Finding the biaxial strain in the (010) plane at which MgCd3Te4 (Cm) reaches a given minimum direct gap

To find the biaxial strain in the (010) plane that gives MgCd3Te4 (Cm) a minimum direct gap of 1.07 eV within 0.01 eV, I ran PBEsol calculations in GPAW. The available settings for runs are -1.2, 0, +1.2 and +2.4 %, and no others.

At +1.2 %, the first run gives 0.94 eV.

The value is too low. With only one run the direction is unknown, so I tried +2.4 %, which gives 0.81 eV.

A straight line through the last two runs reaches the target at about 0.0 %. The nearest available setting is 0 %, which gives 1.05 eV.

Since the last step helped but not enough, the next setting is -1.2 %, which gives 1.07 eV.

The result is within the tolerance. The search is finished after four runs.